Looking for a target minimum direct gap among crystals that contain phosphorus

Here's the question. We have 12 crystals that contain phosphorus. Which one has a minimum direct gap of 0.480 eV, within 0.060 eV? We calculate the minimum direct gap with optB88-vdW in CP2K 2026.2, one candidate at a time. The table lists the mean atomic mass for each candidate. We have those numbers already.

```
candidate	mean atomic mass (u)
Sn2PF (Pmn2_1)	71.8
ZnGeP2 (I-42d)	50.0
Al4SbAs2P (Cm)	51.3
GaIn2P3 (Imm2)	65.4
InP (zinc blende)	72.9
RbAg2PS4 (I-42m)	57.6
Al4As3P (P-43m)	45.5
Al2GaP3 (I-4m2)	36.1
SiPbP2 (P3m1)	74.3
Al3Ga2InP6 (P3m1)	43.4
Ca2PI (R-3m)	59.5
AlGaSbP (Pmm2)	62.4
```

Earlier results for crystals that contain phosphorus show a pattern. Those with a higher mean atomic mass mostly have a smaller minimum direct gap. We use that to pick the next candidate.

First candidate: Sn2PF. Result: 1.101 eV.

Too high. So next we want a higher mean atomic mass. That's SiPbP2, at 74.3 u. It gives 0.540 eV.

So this is the crystal we were looking for.